Using PBE in VASP, we look for the biaxial strain in the (0001) plane at which TaNbC2 (P-6m2) has a mean nearest-neighbour distance of 2.266 Å, give or take 0.001 Å. The workflow can run calculations only at -1.5, -0.75, 0, +0.75 and +1.5 %.

A first run at 0 % yields 2.273 Å.
So far the result is too high, and stretching a crystal usually moves its atoms apart. The search therefore moves to -1.5 %, on the side that corrects this, and obtains 2.259 Å.
A linear estimate based on the last two runs points to about -0.75 %. At -0.75 %, the closest setting available, we obtain 2.266 Å.
Since this is close enough to 2.266 Å, within the tolerance, no further runs are needed. The search took three runs in total.